A crystal with a chosen lattice parameter b among crystals of space group Pm that contain tin

The question is which of 9 crystals of space group Pm that contain tin has a lattice parameter b of 4.267 Å, to within 0.040 Å. We answer it with WC calculations in SIESTA, one candidate at a time.

The following table gives the mean atomic mass of each candidate, available before the search.

```
candidate    mean atomic mass (u)
Ni3Pd3Sn2                   91.59
NiCu4AgSn2                  82.27
Mg2Ge5SnO8                  41.15
Ni3PdSi2Sn2                 72.01
GeSn2Pb                    129.31
GeSn2C                      80.52
Ge3Sn3N8                    49.01
Si7Sn9                      79.06
SiGeSn2                     84.53
```

For crystals of space group Pm that contain tin, earlier results link a higher mean atomic mass to a larger lattice parameter b in most cases, which directs the search.

The search begins with GeSn2C, which yields 3.378 Å. To bring the value up, we select GeSn2Pb, whose mean atomic mass of 129.31 u is higher, and obtain 4.550 Å. Being above the target, this points to a crystal with a lower mean atomic mass, and Ni3Pd3Sn2, at 91.59 u, yields 4.414 Å. Since the result is too high, the next candidate has a lower mean atomic mass. For SiGeSn2 (84.53 u), we obtain 4.288 Å. SiGeSn2 meets the target with 4.288 Å, after four runs.